Calculations with r2SCAN in VASP are used to find the biaxial strain in the (0001) plane at which the density of InNi2Ag3 (P-6m2) is 9.633 g/cm³, within 0.020 g/cm³. Runs can be performed at -1, 0, +1 and +2 % and at no other settings.

The initial run is made at 0 % and yields 9.746 g/cm³.

The current value is too high. It is known that stretching a crystal usually lowers its density. The search therefore moves to +2 %, which yields 9.541 g/cm³.

Linear estimation from the last two results places the target near +1.1 %. The closest setting available is +1 %, where the value is 9.637 g/cm³.

The target, 9.633 g/cm³, is thus reached within the tolerance after three runs.